## Searching among films with (010) faces for a crystal with a set electron affinity

Which of 12 films with (010) faces has an electron affinity of 4.328 eV, within 0.100 eV? I calculate the electron affinity with PBEsol in SIESTA, one candidate at a time. Before these calculations, I relaxed the crystal structures with r2SCAN. From earlier calculations I already have the band gap for every candidate:

| candidate | crystal structure | film | band gap (eV) |
|---|---|---|---|
| Al3AsPN(010) | Imm2 | 7.4 Å | 0.70 |
| Zn5TeSeS3(010) | Imm2 | 7.9 Å | 1.75 |
| Sc2AlIn3N6(010) | C2/m | 9.6 Å | 0.44 |
| AlGa2As2P(010) | Cm | 4.0 Å | 1.86 |
| Nb2O5(010) | Pmmn | 19.3 Å | 1.12 |
| TaAsO(010) | P2_1/c | 5.6 Å | 0.18 |
| BaSnS2(010) | P2_1/c | 12.1 Å | 1.90 |
| TaVO5(010) | P2_1/m | 7.4 Å | 1.62 |
| ZnHg2Te3(010) | Imm2 | 20.0 Å | 0.59 |
| ZrSiGe2O8(010) | Cmmm | 9.6 Å | 1.71 |
| ZnPbO2(010) | P2_1/m | 5.5 Å | 2.48 |
| ScAlN2(010) | Cm | 5.1 Å | 2.06 |

For films with (010) faces, earlier results link a larger band gap to a lower value of electron affinity in most cases. I pick candidates with this in mind. For ScAlN2(010), the first candidate, the electron affinity comes out as 2.134 eV. Below the target. A crystal with a smaller band gap comes next, ZnHg2Te3(010) with 0.59 eV, giving 4.344 eV. This crystal meets the target, and I end the search.